Problem: which of 13 crystals that contain selenium has an effective hole mass of 0.12 mₑ, to within 0.02 mₑ? We calculate the effective hole mass with PBEsol in SIESTA, one candidate at a time. The table below lists the band gap for each candidate, taken from earlier calculations.

| candidate | structure | band gap (eV) |
|---|---|---|
| VTl3SeS3 | R3m | 1.5 |
| NaYSe2 | R-3m | 1.8 |
| Li2CdSiSe4 | I-4 | 2.5 |
| Cd6SeS5 | P3m1 | 0.8 |
| MgCdHgSe3 | P3m1 | 0.4 |
| NaLaTeSe | R3m | 1.6 |
| ZrZnCu2Se3S | P1 | 0.9 |
| Li2AlGaSe4 | Pc | 2.4 |
| KAu3Se2 | P-3m1 | 0.9 |
| Ba4Ge2Te3Se4S | Pm | 0.8 |
| Mg4Ta2Se9 | P-3c1 | 0.4 |
| Mg3ZnCd2Se3S3 | Cm | 1.7 |
| Sr4SeS3 | Pm-3m | 2.4 |

In earlier work on crystals that contain selenium, crystals with a larger band gap mostly had a larger effective hole mass. We rely on this trend, within crystals that contain selenium, to pick the next candidate.

The first candidate is Sr4SeS3, and its effective hole mass comes out as 0.45 mₑ.

That is too high, so the next candidate has a smaller band gap: ZrZnCu2Se3S, with 0.9 eV. It gives 0.62 mₑ.

The result for ZrZnCu2Se3S moved away from the target, against the rule of thumb. So the band gap is not all that counts, and we continue the search. To bring the value down, MgCdHgSe3 is calculated (band gap 0.4 eV, smaller): 0.12 mₑ.

We have found the crystal we were looking for, after three runs.